For Cs3AlF6 (Fm-3m), we ask which strain along [110] under uniaxial stress gives a transverse strain of 0.436 %, with a tolerance of 0.040 %, and answer it with r2SCAN runs in the unnamed plane-wave code. Runs can be performed at -1, -0.5, +0.5 and +1 %, but not at any intermediate setting.

At +0.5 %, the first result is −0.189 %. So far the value is too low. We know that a crystal that is stretched in one direction usually shrinks across it, so the search continues with −0.5 % and obtains 0.210 %. The last two runs suggest, on a straight line, a setting of about −1.07 %. We use −1 % and get 0.419 %. This is within the tolerance, so the search ends here after three runs.

Below is a summary of every run so far, listed in the order they were done.

```
strain (%)  transverse strain (%)
0.5                        −0.189
−0.5                        0.210
−1                          0.419
```